We want to find the biaxial strain in the (0001) plane at which Sb2Te2Se (R-3m) has a mean nearest-neighbour distance of 3.010 Å, to within 0.002 Å. The calculations are done with r2SCAN+rVV10 in VASP. The runs can only be carried out at the following settings: 0, +1, +2 and +3 %.

We start at 0 % and obtain 2.989 Å. Known from physics: stretching a crystal usually moves its atoms apart. With the current value too low, the search moves to +1 % and obtains 2.999 Å.

A straight line through the two latest points gives about +2.1 %. We run the nearest available setting, +2 %, and get 3.009 Å. The target is reached within the tolerance after three runs, and the search is complete.